The question here is which biaxial strain in the (0001) plane sets the band gap of NiO2 (P-3m1) to 0.732 eV, within 0.008 eV, and we answer it with LDA (VWN) calculations in FLEUR MaX-R8.1. We use crystal structures that were relaxed beforehand with PBE+D3(BJ). The available settings are -1.5, -0.75, 0, +0.75 and +1.5 %, and no others.

A first calculation at -1.5 % gives 0.752 eV. A first result above the target at the outermost setting leaves only one direction open. The search therefore turns to 0 % and finds 0.677 eV. The last two runs, joined by a straight line, point to about -1.10 %. At -0.75 %, the nearest available setting, the result is 0.710 eV. No available setting meets the target. The neighbours -1.5 % and -0.75 % bracket 0.732 eV, yet both miss it by more than the tolerance. -1.5 % comes closest, at 0.752 eV, and linear interpolation places the target near -1.14 %.